My question here is which of 13 films with (11-20) faces that contain selenium reaches an ionisation energy of 5.133 eV, with a tolerance of 0.060 eV. I answered it by calculating candidates one after another with PBEsol in the unnamed code.

For each candidate I already have the mean nearest-neighbour distance from previous calculations, which the following table lists.

```
candidate	crystal structure	film	mean nearest-neighbour distance (Å)
Hg5Te2Se2S(11-20)	R3m	6.6 Å	2.62
SnPb4Se5(11-20)	R-3m	8.6 Å	2.83
CuGeAsSe(11-20)	R3m	7.9 Å	2.37
MgZnSe2(11-20)	R3m	8.2 Å	2.43
ZnSnTeSe(11-20)	R3m	6.1 Å	2.59
Zn4CdTeSe4(11-20)	R3m	8.2 Å	2.44
Zn2Hg3Te4Se(11-20)	R3m	8.8 Å	2.62
Pb3TeSeS(11-20)	P3m1	8.7 Å	2.82
Zn4HgTe2Se3(11-20)	R3m	4.2 Å	2.45
Zn4TeSe2S(11-20)	P3m1	8.0 Å	2.37
Zn5Se2S3(11-20)	R3m	7.7 Å	2.29
Pb5TeSeS3(11-20)	R3m	8.6 Å	2.78
MgCdSeS(11-20)	P3m1	8.3 Å	2.46
```

To choose among the candidates, I rely on a trend seen in earlier results for films with (11-20) faces that contain selenium: where the mean nearest-neighbour distance is larger, the ionisation energy is mostly lower.

The search starts with MgCdSeS(11-20). Its ionisation energy is 6.271 eV.

As the value is too high, I went on to Pb3TeSeS(11-20), whose mean nearest-neighbour distance of 2.82 Å is larger. The calculation gives 4.760 eV.

From the last two results, a linear estimate gives a mean nearest-neighbour distance of about 2.73 Å for the target. The candidate left with the closest mean nearest-neighbour distance is Pb5TeSeS3(11-20) (2.78 Å), and it gives 4.691 eV.

Contrary to expectation, Pb5TeSeS3(11-20) moves the result away from the target. The mean nearest-neighbour distance is thus only a partial guide, but I keep to the search. Since the value falls short of the target, the next candidate should have a smaller mean nearest-neighbour distance. I chose Hg5Te2Se2S(11-20) (2.62 Å) and obtained 5.155 eV.

With 5.155 eV, Hg5Te2Se2S(11-20) lies within the tolerance of the target, and the search ends after four runs.